This search looks for a crystal with an electronic permittivity of 4.9, within 0.1, among 11 crystals that contain sulfur. Each candidate in turn gets a PBEsol calculation in Quantum ESPRESSO 7.5.

Earlier calculations give the band gap of each candidate, as listed below.

```
candidate         band gap (eV)
BeCdSeS (Pmm2)            1.476
SrS2 (I4/mcm)             1.154
CaS (rock salt)           2.159
ZnCd2S3 (Cmc2_1)          1.326
La2HS2F (P-6m2)           1.796
K2Li2TeS (Imma)           2.624
Ga2CdS4 (spinel)          1.412
ZnBeS2 (P3m1)             2.942
K2S (P6_3/mmc)            2.220
Li8Te3S (Pm-3m)           2.241
Zn2BeS3 (P3m1)            2.745
```

Among crystals that contain sulfur, a larger band gap mostly goes with a lower electronic permittivity, according to earlier results. The search uses this to choose among the candidates. The first candidate is CaS, with an electronic permittivity of 5.2. Since the value is too high, the next choice is Li8Te3S, with a larger band gap of 2.241 eV. The calculation returns 4.9. With this result, the crystal matches the target, and the search finishes.